Candidates among crystals of three elements for a wanted Debye temperature

The target was a Debye temperature of 253 K, within 20 K. The candidates were 14 crystals of three elements. I calculated one at a time, with HSE06 in the unnamed code.

From earlier calculations, the candidates have the following mean nearest-neighbour distances.

\begin{tabular}{lr}
\hline
candidate & mean nearest-neighbour distance (Å) \\
\hline
SrGeO3 (cubic perovskite) & 2.056 \\
Lu4SeS3 (Pm-3m) & 2.721 \\
CaGeO3 (cubic perovskite) & 2.020 \\
Si3Sn3N8 (Imm2) & 1.893 \\
Sc2InN3 (I4/mmm) & 2.227 \\
BaTiO3 (cubic perovskite) & 2.153 \\
MgCdS2 (P-4m2) & 2.478 \\
Ti4C3N (Pm-3m) & 2.139 \\
NaTaO3 (cubic perovskite) & 2.133 \\
BaGeO3 (cubic perovskite) & 2.113 \\
Y3InN (Pm-3m) & 2.600 \\
CdBiO3 (R3) & 2.160 \\
BaSnO3 (cubic perovskite) & 2.231 \\
LiTaO3 (cubic perovskite) & 2.124 \\
\hline
\end{tabular}

The choice follows a trend seen for crystals of three elements: where the mean nearest-neighbour distance is larger, the Debye temperature is mostly lower.

1. The first run was for NaTaO3. It gave a Debye temperature of 612 K.
2. Too high. Next was MgCdS2, with a larger mean nearest-neighbour distance of 2.478 Å. The result was 277 K.
3. A linear estimate from the last two results points to a mean nearest-neighbour distance near 2.503 Å. The closest remaining candidate is Y3InN (2.600 Å). The result was 406 K.
4. The result for Y3InN moved away from the target, against the rule of thumb. So mean nearest-neighbour distance isn't all that counts. I carried on with the search. To lower the result, we selected a crystal with a larger mean nearest-neighbour distance: Lu4SeS3, at 2.721 Å. Its calculation yields 255 K.

This one fits, so I stopped here.